At which share of Ge replaced by Al does the lattice parameter a of Ge (diamond) come to 5.688 Å, within 0.001 Å? This is answered by PBEsol calculations carried out in GPAW. Runs are restricted to 0, 3.12, 6.25 and 12.5 %, and no other settings can be used.

A first run is made at 3.12 %, giving 5.692 Å. Since the result is too high and one run does not show the direction, 6.25 % is tried next. The result is 5.698 Å.

From a straight line through the last two results, the target is expected at about 1.0 %. The run at 0 %, the nearest possible, gives 5.688 Å. With this, 5.688 Å is matched within the tolerance after three runs, and the search is closed.